The share of Ca replaced by Sr at which the electron affinity of CaCdBr4 (single layer) reaches 3.762 eV, within 0.005 eV, is sought here by calculations with HSE06 in VASP 6.6.1. The geometries used here had been obtained beforehand by relaxation with PBE. The settings considered here are restricted to 0, 25, 50, 75 and 100 %.

The search is begun at 25 %, where 3.728 eV is found. This value is too low, and a single run does not show in which direction to proceed, so a second run is made at 0 %. It gives 3.693 eV.

From a straight line through the two most recent results, the target is expected at about 49 %. The run is made at 50 %, the nearest available setting, and gives 3.759 eV. This lies within the tolerance, and the search was concluded after three runs.